Target: a shear modulus of 26.66 GPa, within 1.00 GPa. Candidates: 12 crystals that contain antimony. Method: PBE in the unnamed code, one candidate per run. Values of formation energy for each candidate, from earlier calculations, are listed below.

```
candidate     structure  formation energy (eV/atom)
Al5GaSb2As4          Cm                      -0.352
Ga7Sb3As3P           P1                      -0.254
Zn3Sb2P4          P-43m                       0.170
Li4CuAgSb2          R3m                      -0.440
ZnCdSb4            F222                       0.005
Sb2Te2Se         P2_1/m                      -0.158
Al2Ga2Sb3As        Fmm2                      -0.215
Y4BiSb3           Pm-3m                      -1.113
HfTiSbP          P6_3mc                      -0.956
Ga7Sb3AsP3           R3                      -0.265
Al6Sb3AsP2         P31m                      -0.306
GaInSbAs     I2_12_12_1                      -0.188
```

Earlier results for crystals that contain antimony show that those with a higher formation energy mostly have a lower shear modulus. This guides the choice of candidates.

1. The first candidate is Zn3Sb2P4. Its shear modulus comes out as 6.45 GPa.
2. The result falls short of the target. The next candidate has a lower formation energy: Ga7Sb3AsP3 (-0.265 eV/atom), which gives 38.54 GPa.
3. The linear estimate is a formation energy of about -0.104 eV/atom. Among the candidates not yet calculated, Sb2Te2Se is closest with -0.158 eV/atom. It gives 10.15 GPa.
4. Fitting a straight line to the last two points, the target corresponds to a formation energy near -0.220 eV/atom. Al2Ga2Sb3As, at -0.215 eV/atom, is the nearest candidate left and yields 31.31 GPa.
5. The result exceeds the target. The next candidate has a higher formation energy: GaInSbAs (-0.188 eV/atom), which gives 26.42 GPa.

Result: GaInSbAs, with 26.42 GPa. The target of 26.66 GPa is met after five runs.